Finding a crystal with a set minimum direct gap among crystals of space group P3m1 that contain arsenic

Among 10 crystals of space group P3m1 that contain arsenic, the aim was a minimum direct gap of 0.71 eV to within 0.02 eV. Each candidate was calculated in turn with PBE+D3 in GPAW.

The volume per atom of each candidate was known from earlier calculations:

```
candidate  volume per atom (Å³)
AlGa2As3                  23.39
Al3SbAs2                  25.21
Al2InAs3                  24.91
MgZnAsI                   29.63
GaAlAs2                   23.34
AlIn2As3                  26.77
Ga2AsP                    22.17
Ga6AsP5                   21.33
Al2SbAs                   26.26
Al2AsP                    21.85
```

Among crystals of space group P3m1 that contain arsenic, earlier results had shown that the minimum direct gap was mostly smaller where the volume per atom was larger. We used this to pick candidates.

1. The search began with AlGa2As3, at 0.65 eV.
2. Too low: the next choice was GaAlAs2, whose volume per atom was smaller at 23.34 Å³. The result was 0.70 eV.

This was the crystal being looked for, and the search ended there.